Here 14 crystals of three elements are searched for a minimum direct gap of 2.0 eV, within 0.2 eV, with one candidate at a time calculated by r2SCAN+D3(BJ) in GPAW. Before these calculations, the structures were relaxed with another method, PBE.

The table below lists the mean atomic mass, already known, for each candidate.

```
candidate           mean atomic mass (u)
AlGa2As3 (Imm2)                     65.2
KNa2S3 (Amm2)                       30.2
GaBiO4 (P3_121)                     57.1
GaBiO3 (R-3c)                       65.3
NaLi7O4 (P-43m)                     11.3
Al2CS (R-3m)                        24.5
ZnIn2Se4 (I-42m)                    87.3
GaAlP2 (P-4m2)                      39.7
GaInP2 (P-4m2)                      61.6
LiGaF4 (R-3m)                       25.4
As2TeS2 (I4_1md)                    68.3
In2CdO4 (spinel)                    58.0
AlIn5P6 (P3m1)                      65.6
CsMgCl3 (P6_3/mmc)                  52.7
```

For crystals of three elements, earlier results indicate that the minimum direct gap is mostly smaller where the mean atomic mass is higher. The search uses this as a guide.

The search starts with LiGaF4, which gives 5.4 eV.

Too high a result calls for a higher mean atomic mass, and AlIn5P6, with 65.6 u, gives 1.2 eV.

On a straight line through the two latest results, the target lies near a mean atomic mass of 57.9 u. Among the remaining candidates, In2CdO4 (58.0 u) is closest and yields 1.4 eV.

A straight line through the last two results puts the target at a mean atomic mass of about 35.2 u. Of those left, GaAlP2 comes nearest (39.7 u), and it gives 2.0 eV.

The crystal thus meets the target within the tolerance, and the search ended.